Which of 13 crystals of space group P2/m has a bulk modulus of 205.4 GPa, within 7.0 GPa? We calculate the bulk modulus for one candidate at a time, with PET-MAD-S 1.6 in UPET 0.3.1. From earlier calculations we already know the volume per atom for each candidate:

| candidate | volume per atom (Å³) |
|---|---|
| NbW2MoSi8 | 13.582 |
| TaMo3N4 | 10.208 |
| Sc3AlInN5 | 10.956 |
| VW2MoSi8 | 13.092 |
| WMo7 | 15.849 |
| LuYF6 | 14.189 |
| GaAgB4C4 | 10.244 |
| Co2PtPbO4 | 11.367 |
| WGe4PbO8 | 16.008 |
| Sc2InBN4 | 12.863 |
| YSc5N6 | 11.836 |
| YScAl2N4 | 10.591 |
| Ti2NbMoC4 | 10.476 |

Among crystals of space group P2/m, a larger volume per atom mostly goes with a lower bulk modulus, according to earlier results. This helps us choose.

Candidate one is TaMo3N4, and its bulk modulus is 283.2 GPa.

Too high. We pick a crystal with a larger volume per atom, Sc2InBN4 (12.863 Å³), and get 107.3 GPa.

Draw a straight line through the last two results: it reaches the target at a volume per atom of about 11.382 Å³. Among those left, Co2PtPbO4 with 11.367 Å³ is nearest. Its result is 196.3 GPa.

The last two results give a linear estimate of about 11.214 Å³ for the volume per atom. Of the remaining crystals, Sc3AlInN5, at 10.956 Å³, is nearest, and it gives 208.8 GPa.

This crystal meets the target within the tolerance, and the search ends after four runs.